Goal: find, among 11 crystals that contain selenium, one with a static permittivity of 11.7 (±0.3). Each candidate is calculated in turn with r2SCAN+D3(BJ) in the unnamed plane-wave code. Previous calculations provide the minimum direct gap for each candidate, listed below.

| candidate | structure | minimum direct gap (eV) |
|---|---|---|
| BaNaAgSnSe4 | C2 | 1.566 |
| GaPSe2S2 | C2 | 2.315 |
| InPSe2S2 | C2 | 2.460 |
| CuBSe2 | I-42d | 1.683 |
| CuSeCN | P6_3mc | 2.176 |
| Zn4CdSe4S | Imm2 | 1.705 |
| GeSe2 | I-42d | 2.214 |
| ZnSe | zinc blende | 1.940 |
| SnSeS | P-3m1 | 1.603 |
| AlPSe2S2 | C2 | 2.108 |
| SnSeS | P3m1 | 1.790 |

Earlier results for crystals that contain selenium show that a larger minimum direct gap mostly goes with a lower static permittivity, which guides the choice here. First up: AlPSe2S2, giving 7.7. As the value fell short of the target, Zn4CdSe4S, whose minimum direct gap is smaller at 1.705 eV, was calculated next and gave 9.3. Too low. A smaller minimum direct gap should help, so the next candidate is BaNaAgSnSe4, with a minimum direct gap of 1.566 eV. It gives 11.6. That is the one, so no further candidates need to be checked.